**Target band gap for LaCuO2 (R-3m): scan of biaxial strain in the (0001) plane**

At which biaxial strain in the (0001) plane does the band gap of LaCuO2 (R-3m) reach 2.46 eV within 0.01 eV? Determined by calculations with PBE in SIESTA 5.4.2. Calculations can be run at -1.5, -0.75, 0, +0.75 and +1.5 % and at no other settings.

At 0 % the value is 2.61 eV.
The value is too high, and the direction is not yet known. A second run at −0.75 % gives 2.67 eV.
The last two runs, joined by a straight line, put the target near +1.87 %. At +1.5 %, the closest setting available: 2.47 eV.
The search is complete after three runs, as this result lies within tolerance.